At what biaxial strain in the (010) plane does the maximum zone-centre phonon frequency without LO shift of TiWAs2 (Imm2) come to 330.4 cm⁻¹, within 0.8 cm⁻¹? Calculations with PET-OMat-S in UPET 0.3.1 will settle this. It is worth stating the constraint explicitly: the only settings available for runs are -1, -0.5, 0, +0.5 and +1 %.

A first run at 0 % yields 321.9 cm⁻¹. That is too low, and from one run we cannot tell which way to go. So we try +1 % as well, which gives 313.6 cm⁻¹. From a linear estimate based on the last two runs, the target should lie near -1.02 %. The run at -1 %, as close as the settings allow, gives 329.9 cm⁻¹. The result is close enough to the target of 330.4 cm⁻¹, and no further runs are needed.